The aim is to determine the pressure for which CaZrPd4Bi2 (R-3m) attains a volume per atom of 19.05 Å³, within a tolerance of 0.09 Å³. The calculations are carried out in UPET with PET-OMat-S. Calculations are available only at the following settings: 0, 2, 4 and 8 GPa.

The search begins at 0 GPa, where the result is 20.86 Å³. So far the result is too high. It is known that pressure lowers the volume per atom. The search therefore moves to 4 GPa, which yields 19.85 Å³. A linear estimate based on the last two results places the target near 7.2 GPa. The closest setting that can be used is 8 GPa, and it yields 19.09 Å³. This is close enough to the target of 19.05 Å³ to satisfy the tolerance. The search therefore ends, having required three runs.